**Search over biaxial strain in the (001) plane for a chosen mean nearest-neighbour distance of Cu5AgSn2 (Pmm2)**

The question here is which biaxial strain in the (001) plane brings the mean nearest-neighbour distance of Cu5AgSn2 (Pmm2) to 2.6381 Å, within 0.0007 Å. I ran PET-OMAD-S in UPET to find it. The available runs cover -1.6, -0.8, 0, +0.8 and +1.6 % and nothing in between.

I start at 0 % and get 2.6319 Å. At this point the value was too low, and it is known that stretching a crystal usually moves its atoms apart. Following that, I tried +0.8 %, which gave 2.6364 Å.

Since the last step fell short, I continue to +1.6 % and get 2.6386 Å. This lies close enough to the target of 2.6381 Å, and I stopped after three runs. By interpolation between runs, the value would be exactly 2.6381 Å at about +1.418 %.